## Finding a crystal of a chosen elastic constant C12 among crystals of four elements

Among 13 crystals of four elements, one with an elastic constant C12 of 78 GPa, within 3 GPa, is to be found. Candidates are calculated one at a time with PBE in the unnamed code.

The candidates and their mean nearest-neighbour distance, taken from earlier calculations:

```json
[
  {"candidate": "YIn2BN4 (I4/mmm)", "mean nearest-neighbour distance (Å)": 1.8770},
  {"candidate": "Ga2InAs2P (P3m1)", "mean nearest-neighbour distance (Å)": 2.4962},
  {"candidate": "AlGaIn2N4 (P3m1)", "mean nearest-neighbour distance (Å)": 2.0121},
  {"candidate": "Ba2TiSnO6 (P4/mmm)", "mean nearest-neighbour distance (Å)": 2.1849},
  {"candidate": "Cd2AgCCl (P4/mmm)", "mean nearest-neighbour distance (Å)": 2.4498},
  {"candidate": "SrCaNCl (R3m)", "mean nearest-neighbour distance (Å)": 2.6437},
  {"candidate": "LiSn2BiO6 (P4/mmm)", "mean nearest-neighbour distance (Å)": 2.1876},
  {"candidate": "LuScPt2Bi2 (R3m)", "mean nearest-neighbour distance (Å)": 2.8329},
  {"candidate": "Li2TaNbO6 (P4/m)", "mean nearest-neighbour distance (Å)": 2.0648},
  {"candidate": "Mg2Zn3Te3Se2 (R3m)", "mean nearest-neighbour distance (Å)": 2.6277},
  {"candidate": "Sc6Al2CN (Fm-3m)", "mean nearest-neighbour distance (Å)": 2.4108},
  {"candidate": "NaLiSc2Te4 (P4/mmm)", "mean nearest-neighbour distance (Å)": 2.9253},
  {"candidate": "Rb2PtBr3Cl3 (R3m)", "mean nearest-neighbour distance (Å)": 2.7047}
]
```

The choice was guided by earlier results for crystals of four elements: where the mean nearest-neighbour distance is larger, the elastic constant C12 is mostly lower. First candidate: SrCaNCl. Result: 33 GPa. To bring the result up, Ba2TiSnO6 is calculated next, with a smaller mean nearest-neighbour distance of 2.1849 Å. It gives 89 GPa. A straight line through the last two points meets the target at a mean nearest-neighbour distance of about 2.2750 Å. LiSn2BiO6 is taken as nearest, at 2.1876 Å, and gives 72 GPa. Result of the search: no match. The mean nearest-neighbour distance of the wanted crystal is bounded by the results so far and by the search rule to the range from 2.1849 Å to 2.1876 Å. The untried candidates include no crystal in this range. The closest value, 72 GPa, was obtained for LiSn2BiO6.